My goal was a band gap of 2.004 eV for Na3IO (Pm-3m), within 0.010 eV, by adjusting the biaxial strain in the (001) plane. I did the calculations in FLEUR MaX-R8.1 at the WC level. Before these calculations I had relaxed the crystal structures with PBE. Any run I do has to be at one of -2.4, -1.2, 0, +1.2 and +2.4 %, as no other settings are possible.

At 0 %, the first result was 1.955 eV. That is too low, and from one run I couldn't tell which way to go, so I tried -2.4 % next. It gave 2.060 eV. The last two runs, joined by a straight line, point to about -1.1 %. I went with -1.2 %, the closest I could do, which gave 2.009 eV. Close enough to the target, so I stopped here.